This section shows how the strain along [001] under uniaxial stress needed for a volume per atom of 12.435 Å³ in YScTaNbO8 (P2) can be found by calculation. We accept a deviation of 0.010 Å³ and use PET-OMat-S in UPET 0.3.1. In the present case, a calculation can be run at -3.6, -2.4, -1.2 and 0 % only.

Our starting point is 0 %, which gives 12.570 Å³. Our result is too high, and we use what is known to decide the next step. As stretching a crystal usually gives it more volume, the appropriate setting is −1.2 %. With it we obtain 12.510 Å³.

A straight line through the last two results reaches the target at about −2.7 %. The nearest available setting is −2.4 %, which gives 12.455 Å³. The direction was correct, but the target has not yet been reached. Continuing to −3.6 %, we obtain 12.406 Å³. No available setting gives a result within the tolerance. The neighbouring settings −3.6 % and −2.4 % give results on either side of the target of 12.435 Å³, yet both miss it. Of these, −2.4 % comes closest, with 12.455 Å³. Interpolating linearly between them, we would expect the target at about −2.9 %.